At which biaxial strain in the (001) plane does the mean nearest-neighbour distance of TiSi2 (Cmcm) reach 2.4830 Å, within 0.0006 Å? I answer this question with calculations using PBEsol in VASP 6.6.1. Calculations are available only at the following settings: -0.75, 0, +0.75 and +1.5 %.

The run at 0 %, with which I began, gives 2.4863 Å. The value so far is too high. Since stretching a crystal usually moves its atoms apart, I move to -0.75 %, which gives 2.4829 Å.

This meets the target of 2.4830 Å within the tolerance, which concludes the search. If I interpolate between the runs, the value 2.4830 Å itself corresponds to about -0.728 %.